Which of 12 crystals that contain selenium has a minimum direct gap of 2.9 eV, within 0.1 eV? To answer this, the minimum direct gap is calculated candidate by candidate at the HSE06@PBE level using GPAW. Prior to these calculations, all structures were relaxed using PBE. For each candidate, the mean atomic mass is available in advance and is shown below.

```
candidate	mean atomic mass (u)
MgCd2TeSe2 (P3m1)	89.11
Na3Li2Ag3Se4 (Cm)	60.20
Pb4Se3S (Pm-3m)	137.22
Hg3PbTe2Se2 (Pm)	152.76
ZnSe (zinc blende)	72.18
KNaSe (Pnma)	47.02
Mg3Cd3Te5Se (P3m1)	93.93
Rb2Se5 (P2_12_12_1)	80.83
Sn2SeS3 (Ima2)	68.76
Hg4GeSnSe8 (C2)	116.10
Ga2Se3 (Cc)	75.27
Zn3CdSe4 (Amm2)	78.05
```

In the case of crystals that contain selenium, earlier work shows that a higher mean atomic mass is largely associated with a smaller minimum direct gap, and the search is steered accordingly. Ga2Se3 is calculated first and gives 1.8 eV. With the value too low, a lower mean atomic mass is sought, and KNaSe (47.02 u) is selected. It returns 2.9 eV. Agreement with 2.9 eV is achieved within the tolerance, identifying this crystal as the one sought.